Aim: among 12 crystals that contain zinc, find one with a band gap of 1.308 eV, within 0.100 eV. Candidates are calculated one by one with PBEsol+U in VASP. Structures come from an earlier relaxation with PBEsol. The table gives the known mean atomic mass for every candidate.

| candidate | mean atomic mass (u) |
|---|---|
| Zn3SeS2 (Imm2) | 57 |
| MgZnO2 (Pmn2_1) | 30 |
| Mg3Zn2O5 (R-3m) | 28 |
| Mg2Zn2Te3S (Cm) | 74 |
| Mg4ZnO5 (I4/mmm) | 24 |
| Zn4Te2SeS (Amm2) | 78 |
| ZnCdC2O6 (R-3) | 30 |
| Zn2Hg2TeSe3 (Pm) | 112 |
| MgZnO2 (R-3m) | 30 |
| ZnIn2Se4 (I-42m) | 87 |
| Zn3CoO4 (Pm) | 40 |
| ZnF2 (rutile) | 34 |

Earlier results for crystals that contain zinc show that a higher mean atomic mass mostly goes with a smaller band gap, which guides the choice. The first candidate, ZnIn2Se4, gives 0.849 eV. Since the result falls short of the target, the next candidate is chosen with a lower mean atomic mass. This is Zn4Te2SeS, with a mean atomic mass of 78 u, and its calculation yields 0.848 eV. Against the rule of thumb, Zn4Te2SeS lands further from the target. The mean atomic mass alone does not decide the result, and the search continues. To go up, the next choice is Mg2Zn2Te3S, whose mean atomic mass of 74 u is lower. It gives 1.221 eV. This crystal fits the target, so the search stops here.